# Search over biaxial strain in the (100) plane for a chosen volume per atom of Ir3WO8 (C2/m)

At which biaxial strain in the (100) plane does the volume per atom of Ir3WO8 (C2/m) reach 10.85 Å³, within 0.01 Å³? I answer this with PET-MAD-S 1.6 calculations in UPET. Calculations can be run at -1.5, -0.75, 0, +0.75 and +1.5 %, but not at values in between or beyond these.

The first run, at 0 %, gives 10.93 Å³.

So far the result has been too high. Stretching a crystal usually gives it more volume, which is why I chose −1.5 % for the next run. The result was 10.83 Å³.

The results at −1.5 % and 0 % bracket the target. A run at −0.75 %, in between, gives 10.89 Å³.

Neither −1.5 % nor −0.75 % is close enough, although the target of 10.85 Å³ lies between their results and no setting sits between them. The better of the two is −1.5 % at 10.83 Å³. Drawing a straight line between the two results, I estimate about −1.25 %.